The task: find the share of Se replaced by Te at which SrSe (rock salt) has a Debye temperature of 269.08 K, to within 3.00 K. Each run is a PBEsol calculation in VASP. The choice is limited to 0, 25, 50, 75 and 100 %, the only settings at which runs can be made.

The search begins at 75 %, which gives 221.06 K.

The value is too low. With only one run we cannot yet tell which direction raises it, so a second run follows at 50 %: 234.08 K.

Closer, but not there yet, so the next run goes on to 25 %: 249.24 K.

The result moved toward the target but did not reach it. Going further, to 0 %, gives 267.09 K.

This meets the target within the tolerance, and the search ends.

Here are all the runs from this text, in the order they were carried out.

```json
[
  {"share replaced (%)": 75, "elastic Debye temperature (K)": 221.06},
  {"share replaced (%)": 50, "elastic Debye temperature (K)": 234.08},
  {"share replaced (%)": 25, "elastic Debye temperature (K)": 249.24},
  {"share replaced (%)": 0, "elastic Debye temperature (K)": 267.09}
]
```